Determination of the biaxial strain in the (001) plane that gives SnSeS (Cm) the required band gap

The question addressed here is which biaxial strain in the (001) plane gives SnSeS (Cm) a band gap of 1.051 eV, with a tolerance of 0.001 eV. The answer is obtained from r2SCAN+rVV10 calculations in VASP 6.6.1. The crystal structures used in these calculations had previously been relaxed with r2SCAN+D3(BJ). The set of admissible settings is restricted to -2, 0, +1 and +2 %.

The first run, at −2 %, gives 0.889 eV.
With the first run placed at the limit of the range and its value below the target, the choice of direction is fixed. The workflow proceeds to +1 %, for which the result is 1.051 eV.
This result is within the tolerance, and the search ends after two runs.